The task: find one of 12 crystals that contain molybdenum whose formation energy is −0.4915 eV/atom, within 0.0300 eV/atom. We calculate candidates one by one with PET-OMat-S in UPET 0.3.1. We already know the mean nearest-neighbour distance of every candidate from earlier calculations. Here they are.

```
candidate   structure  mean nearest-neighbour distance (Å)
CrAlMo4N6          R3                               2.0820
TiMoGe           P3m1                               2.6144
RuMoP           P-62m                               2.3479
Ga3Mo2           P4/m                               2.5797
YNbMo4          F-43m                               2.8487
HfMoS4          P-4m2                               2.4970
TiVIrMo         F-43m                               2.6685
ZrMo2N3          Immm                               2.1402
Ti6TaCu4Mo     I4/mmm                               2.6931
WMo6             Fmmm                               2.7369
FeMoGe          P-62m                               2.4523
TiNb2Co8Mo      P-4m2                               2.4839
```

For crystals that contain molybdenum, earlier results link the two properties: when the mean nearest-neighbour distance is larger, the formation energy is mostly higher. We choose candidates with this in mind.

1. The search begins with FeMoGe, at a formation energy of −0.0473 eV/atom.
2. Too high. ZrMo2N3 has a smaller mean nearest-neighbour distance, 2.1402 Å. Its result is −0.7321 eV/atom.
3. The value falls short. We choose RuMoP, whose mean nearest-neighbour distance of 2.3479 Å is larger. The calculation yields −0.4893 eV/atom.

So this crystal is the one we want. The search ends.